Here the question is which of 14 crystals that contain zinc gives a formation energy of -0.64 eV/atom. A deviation of 0.07 eV/atom is allowed. The formation energy is calculated candidate by candidate, using PBEsol in Quantum ESPRESSO. Each candidate's volume per atom comes from an earlier calculation. The table gathers these values.

| candidate | volume per atom (Å³) |
|---|---|
| ZnAl2SiO6 (P4/mmm) | 9.6 |
| Zn4Hg4Te5S3 (P3m1) | 27.7 |
| Zn5Cd2Te6S (R3m) | 28.4 |
| Mg6ZnO7 (R-3m) | 9.4 |
| MgZnO2 (P-6m2) | 11.2 |
| Zn4TeSe2S (P-42m) | 22.8 |
| Mg2ZnPd (P4/mmm) | 16.1 |
| BaSrZnP2 (Cmc2_1) | 25.9 |
| Zn5PbS6 (P3m1) | 21.0 |
| CaZn2P2 (P-3m1) | 18.4 |
| Zn2GeO4 (I-42d) | 12.0 |
| ZnGa4Ni (C2/m) | 16.1 |
| Zn2CdO3 (R3) | 13.1 |
| Ba2ZnN2 (I4/mmm) | 21.9 |

The choice is guided by earlier results. In crystals that contain zinc, the volume per atom and the formation energy mostly rise together. A larger volume per atom points to a higher formation energy.

First comes CaZn2P2. Its result is -0.72 eV/atom. The value is too low. The next crystal, Zn5PbS6, has a larger volume per atom: 21.0 Å³. It gives -0.70 eV/atom. That is close enough to -0.64 eV/atom. So this crystal is the answer. It took two runs.